Locating a prescribed mean nearest-neighbour distance within crystals of space group Cm

The task is to find a crystal with a mean nearest-neighbour distance of 1.921 Å, within 0.030 Å, among 12 crystals of space group Cm. Each candidate is calculated separately with r2SCAN in the unnamed code.

We know the mean atomic mass of all candidates beforehand. It is given in the table.

\begin{tabular}{lr}
\hline
candidate & mean atomic mass (u) \\
\hline
ZnCd3HgS5 & 76 \\
Ga2In2Sb2AsP & 90 \\
Mg2HgSeS2 & 65 \\
Co3NiRuSi10 & 41 \\
Si9GeSnC & 38 \\
Al3InO6 & 29 \\
ScAlO3 & 24 \\
TaNbO5 & 51 \\
Si9Ge2Sn & 43 \\
LaScTa2S8 & 67 \\
GaAlN2 & 31 \\
Mg3Be2CdTe6 & 81 \\
\hline
\end{tabular}

The choice is guided by a trend seen in earlier results for crystals of space group Cm. In these, the mean nearest-neighbour distance is mostly larger where the mean atomic mass is higher. Starting with LaScTa2S8, we obtain 2.406 Å. Too high a result points to a crystal with a lower mean atomic mass. The choice is GaAlN2, with 31 u. It yields 1.902 Å. This lies within the tolerance. This crystal is the one that was sought.